At which biaxial strain in the (001) plane does Na2SO4 (Fddd) reach a band gap of 5.848 eV, within 0.020 eV? This is determined by calculations with rSCAN in VASP. Crystal structures were relaxed with r2SCAN before these calculations. The data set contains runs at -1.5, 0, +1.5 and +3 % and at no other settings.

Starting value: 5.969 eV at 0 %.

Too high. To find the direction, the next run is made at +1.5 %, giving 5.850 eV. The result matches 5.848 eV within the tolerance. The search ends after two runs.